## Finding the strain along [001] under uniaxial stress that gives KZnF3 (cubic perovskite) the wanted minimum direct gap

The question is simple to state: what strain along [001] under uniaxial stress gives KZnF3 (cubic perovskite) a minimum direct gap of 5.541 eV, to within 0.008 eV? Calculations with PBE in FLEUR provide the answer. Before these calculations, I relaxed the crystal structures with PBEsol. For this question, I am limited to -2, -1, 0, +1 and +2 %.

A run at 0 % comes first, and it yields 5.630 eV. The value so far is too high, but I do not yet know which way to go. A second run at +1 % gives 5.588 eV. If I draw a straight line through the last two results, it meets the target near +2.1 %. I run the closest available setting, +2 %, and obtain 5.539 eV. That meets the tolerance, and the search is complete.